The aim is a quasiparticle mass enhancement of 1.45 (within 0.05) among 11 crystals that contain iridium. PBEsol+DMFT calculations in w2dynamics treat one candidate at a time. The structures used here come from relaxations with PBEsol. The calculations assume a paramagnet at 600 K. From earlier calculations, the maximum lasting d-shell moment of every candidate is already known and is given in the following table.

```
candidate     structure  max. lasting moment of a d shell (μB)
MnFeIr6          P4/mmm                                    1.1
Ni3Ag4Ir            R3m                                    0.5
BaTiGaIr          F-43m                                    0.1
AlCoNiIr           Pmmm                                    0.7
TiIr               Pmma                                    0.1
Mn3Ir          P6_3/mmc                                    0.4
Mn2Ir7            P-31m                                    1.8
MnIr5              Cmmm                                    1.7
Co3Ni2IrRu2        Pmmm                                    0.9
MnIr3        Cu3Au type                                    1.7
MnIr             P4/mmm                                    1.8
```

The choice of candidates relies on a trend from earlier results for crystals that contain iridium: a larger maximum lasting d-shell moment mostly goes with a larger quasiparticle mass enhancement.

We begin with Co3Ni2IrRu2, obtaining 1.88.

Since the value is too high, Ni3Ag4Ir is tried next, having a smaller maximum lasting d-shell moment of 0.5 μB. It yields 2.41.

Against expectation, Ni3Ag4Ir moves the result away from the target, so more than maximum lasting d-shell moment is at work. The search proceeds. A smaller maximum lasting d-shell moment is needed, and BaTiGaIr (0.1 μB) is calculated next, returning 1.16.

Since the value is too low, Mn3Ir is tried next, having a larger maximum lasting d-shell moment of 0.4 μB. It yields 1.45.

This crystal is the one sought, and the search ends after four runs.